For PbS (rock salt), the pressure that gives a mean nearest-neighbour distance of 2.989 Å, within 0.003 Å, is sought with MACE-MPA-0 calculations in MACE. Available settings for runs: 0, 1, 2 and 3 GPa, and none in between.

Run one: 3 GPa, with 2.957 Å. So far the result is too low, and pressure usually brings the atoms closer together. The search therefore moves to 2 GPa: 2.973 Å. The last two runs, joined by a straight line, point to about 1.0 GPa. 1 GPa is the closest available and gives 2.990 Å. That is close enough to 2.989 Å, within tolerance, so no further run is made.